Finding the thickness of a film with (10-10) faces that gives Li3P (P6_3/mmc) the wanted mean nearest-neighbour distance

The question here is at which thickness of a film with (10-10) faces the mean nearest-neighbour distance of Li3P (P6_3/mmc) reaches 2.36 Å, within 0.01 Å. We answer it with PBEsol calculations in GPAW. Only a fixed set of settings is available for runs, namely 3.6, 7.3, 10.9 and 14.6 Å.

At 3.6 Å, the first calculation gives 2.28 Å. The first run already used the setting at one end of the range, and the result came out too low. That leaves only the settings on one side, so the next run uses 10.9 Å, which gives 2.36 Å. With 2.36 Å at 10.9 Å, we are within range of 2.36 Å. The search needed two runs.